# Pressure as a route to a target mean nearest-neighbour distance in Sr6ZnRu2O12 (C2/m)

For Sr6ZnRu2O12 (C2/m), we seek the pressure at which the mean nearest-neighbour distance comes to 2.0771 Å within 0.0020 Å, using PBE calculations in Quantum ESPRESSO. Calculations are available only at 0, 3, 6 and 9 GPa, so the answer must be chosen from these settings.

In the first run, at 0 GPa, the value obtained is 2.1181 Å.
The value so far is too high. Since pressure usually brings the atoms closer together, the next run uses 6 GPa, which gives 2.0885 Å.
A straight line through the two latest results gives about 8.3 GPa for the target. The nearest available setting, 9 GPa, yields 2.0760 Å.
The result is within the tolerance, which ends the search after three runs.